### The ionisation energy across films that contain arsenic: a search for a set value

Among 14 films that contain arsenic, one with an ionisation energy of 5.39 eV to within 0.03 eV is sought. Candidates are calculated one after another, using PBEsol in GPAW 26.7.0. Earlier calculations give the following values of mean nearest-neighbour distance for the candidates.

```
candidate,crystal structure,film,mean nearest-neighbour distance (Å)
Na3AsS4(001),I-43m,7.0 Å,2.4240
AlGa3In2As6(10-10),P31m,6.1 Å,2.4804
Al2In3As2P3(010),Cm,4.1 Å,2.3935
AlGa2As3(010),Cmc2_1,10.4 Å,2.4316
BAs(110),zinc blende,6.8 Å,2.0230
K4ZnAsP(11-20),R3m,14.1 Å,2.7927
In3As2P(100),Imm2,6.4 Å,2.5679
GaAlAs2(11-20),P3m1,16.0 Å,2.4451
Al6As5P(010),Cm,18.0 Å,2.4172
Al2GaAs3(11-20),P3m1,10.1 Å,2.4461
AlInSbAs(11-20),R3m,4.3 Å,2.5290
GaAs(110),zinc blende,14.1 Å,2.4522
Ga3Sb2As(100),Imm2,8.4 Å,2.5177
In2AsP(11-20),R3m,8.4 Å,2.5474
```

For films that contain arsenic, earlier results indicate that the ionisation energy is mostly lower where the mean nearest-neighbour distance is larger. This trend is used to select the next candidate.

For the first candidate, Ga3Sb2As(100), the ionisation energy comes out as 4.71 eV. With the value too low, the next choice is Al2In3As2P3(010), whose mean nearest-neighbour distance of 2.3935 Å is smaller. The calculation gives 5.51 eV. A linear estimate from the last two results puts the target near a mean nearest-neighbour distance of 2.4121 Å. The nearest remaining candidate is Al6As5P(010) (2.4172 Å), which yields 5.40 eV. This lies within the tolerance, which identifies this crystal as the one sought.